# Tuning the entropy at 298 K of Mo (bcc) by share of Mo replaced by W

Looking for the share of Mo replaced by W that gives Mo (bcc) an entropy at 298 K of 31.31 J/(K·mol of atoms) (within 0.20 J/(K·mol of atoms)). Using PBEsol in VASP. The available settings are 0, 25, 50, 75 and 100 %. Nothing in between can be run.

At 100 % the value is 33.01 J/(K·mol of atoms). Too high at the first run, which sat at the edge of the settings. So we can only go one way. The next run uses 50 %. Result: 30.56 J/(K·mol of atoms). A line through the last two points hits the target near 65 %. Closest option is 75 %. Got 31.79 J/(K·mol of atoms). None of the settings gives a result within the tolerance. The target, 31.31 J/(K·mol of atoms), lies between the results of the neighbours 50 % and 75 %. 75 % is nearest, with 31.79 J/(K·mol of atoms). A straight line between them gives about 65 % at the target.

The runs above, listed in order:

<table>
<tr><th>share replaced (%)</th><th>entropy at 298 K (J/(K·mol of atoms))</th></tr>
<tr><td>100</td><td>33.01</td></tr>
<tr><td>50</td><td>30.56</td></tr>
<tr><td>75</td><td>31.79</td></tr>
</table>